## Finding a wanted maximum atomic spin moment among crystals of space group R-3m

Target: a maximum atomic spin moment of 3.1 μB, within 0.1 μB, among 9 crystals of space group R-3m. Candidates are computed in turn with PBE in VASP. The structures were relaxed beforehand with PBEsol, a different method. The density of states near the Fermi level of every candidate is known from earlier calculations and listed below.

```
candidate   DOS within 0.2 eV of the Fermi level (states/eV per atom)
NiPd                                                             1.55
Co2Ni2Cu                                                         1.10
MnFeCo3Pd3                                                       0.97
CoRu                                                             1.35
MnFeCo3Pt3                                                       1.00
MnFeCo3Ni3                                                       1.13
Al3Co2Ni2                                                        1.10
Mn2PI                                                            0.67
Mn3CuO4                                                          0.48
```

Among crystals of space group R-3m, those whose density of states near the Fermi level is higher have mostly shown a smaller maximum atomic spin moment in earlier results. The search uses this as a guide.

The search starts with MnFeCo3Ni3, which gives 2.7 μB. The result is too low. Next comes MnFeCo3Pt3, whose density of states near the Fermi level is lower (1.00 states/eV per atom). It gives 3.1 μB. The result meets the target of 3.1 μB, which ends the search with this crystal.